Here the goal is a band gap of 1.89 eV for NaS (P-62m), to within 0.01 eV, by adjusting the biaxial strain in the (0001) plane. I did the calculations with HSE06@PBE in GPAW. All geometries had been relaxed with PBE before I ran these calculations. Keep in mind that I can only compute at -2, -1, 0, +1 and +2 %.

First I tried -2 %. That gives 1.83 eV.

A run at one limit of the range gave a value that is too low. The search can only move inward from there. Next comes -1 %, with a result of 1.86 eV.

A straight line through the last two runs reaches the target at about 0.0 %. The nearest setting I can use is 0 %, which gives 1.89 eV.

Since this is within the tolerance, I ended the search here.